## A target minimum direct gap among crystals that contain germanium

Calculations with PW91 in SIESTA are run on one candidate at a time to find which of 9 crystals that contain germanium has a minimum direct gap of 0.6 eV, within 0.1 eV. Structural relaxation was done in a separate, earlier step with PBEsol, and the values here were computed on the resulting structures.

Each candidate's mean atomic mass was already known, and these values are collected below.

| candidate | structure | mean atomic mass (u) |
|---|---|---|
| Ge3SnO8 | R-3 | 38.72 |
| Ge3N4 | P31c | 39.13 |
| MgGeN2 | Pna2_1 | 31.24 |
| MgZnGe2O6 | R3 | 33.09 |
| SiGe | I-4m2 | 50.36 |
| SiGeO4 | P2_1/c | 27.45 |
| Hf2SiGeO8 | Pm | 48.81 |
| SiGe4SnN8 | R3m | 39.24 |
| ZrSi2GeO8 | C2 | 29.00 |

In earlier results for crystals that contain germanium, a smaller minimum direct gap mostly appears together with a higher mean atomic mass, and the search used this relation to decide which candidates to calculate. A first calculation, for Ge3SnO8, returns 1.0 eV. Being above the target, this calls for a higher mean atomic mass. The next candidate is therefore Ge3N4, whose mean atomic mass of 39.13 u leads to 2.3 eV. Contrary to the rule of thumb, Ge3N4 took the value further from the target. The mean atomic mass evidently does not decide the outcome by itself, and the search goes on. To bring the value down, the search turns to SiGe, which has a higher mean atomic mass of 50.36 u. Its result is 0.6 eV. This crystal is therefore the one the search was looking for, found after three runs.